### Selecting a candidate by phonon-limited resistivity at 300 K from crystals that contain zirconium

Question: which of 8 crystals that contain zirconium has a phonon-limited resistivity at 300 K of 85 μΩ cm, within 2 μΩ cm? The phonon-limited resistivity at 300 K is calculated for one candidate at a time with r2SCAN in the unnamed code. Known values of the Drude plasma energy, from earlier calculations, are as follows.

| candidate | Drude plasma energy (eV) |
|---|---|
| ZrNbC2 (P4/mmm) | 6.022 |
| ZrMo2 (cubic Laves) | 5.088 |
| ZrHfN2 (P-6m2) | 4.890 |
| ScZrN2 (R-3m) | 6.525 |
| Zr2Ni (I4/mcm) | 3.073 |
| ZrTi2C3 (Immm) | 3.479 |
| Zr2S (P6_3/mmc) | 2.735 |
| Zr2Ag (I4/mmm) | 3.878 |

For crystals that contain zirconium, earlier results link a higher Drude plasma energy to a lower phonon-limited resistivity at 300 K in most cases. The choice of candidates follows that trend.

First up is ZrNbC2, at 26 μΩ cm. Next, Zr2Ni, picked for its lower Drude plasma energy of 3.073 eV because the last value was too low. It returns 84 μΩ cm. The crystal meets the requirement, so no further candidates are checked. Total: two runs.